Among 12 crystals of space group I-4m2 that contain phosphorus, one with a band gap of 1.000 eV within 0.050 eV is sought. PBEsol calculations in FLEUR, one candidate at a time. Geometries come from a relaxation with r2SCAN. Already known mean atomic mass per candidate:

```
candidate  mean atomic mass (u)
Al2BAsP2                   33.6
GaIn2Sb2P                  95.6
Al2BP3                     26.3
In3AsP2                    80.2
In2BP3                     55.6
Al3AsP2                    36.3
Al3As2P                    43.6
AlGa2AsP2                  50.5
In2BAsP2                   62.9
B3AsP2                     28.2
Ga3AsP2                    57.7
AlIn2AsP2                  65.6
```

The search is guided by earlier results for crystals of space group I-4m2 that contain phosphorus: where the mean atomic mass is higher, the band gap is mostly smaller.

In2BAsP2 first. Its band gap comes out as 0.000 eV. Below the target, so a lower mean atomic mass is tried next. B3AsP2, at 28.2 u, gives 0.982 eV. This crystal is the one looked for, and the search ends here.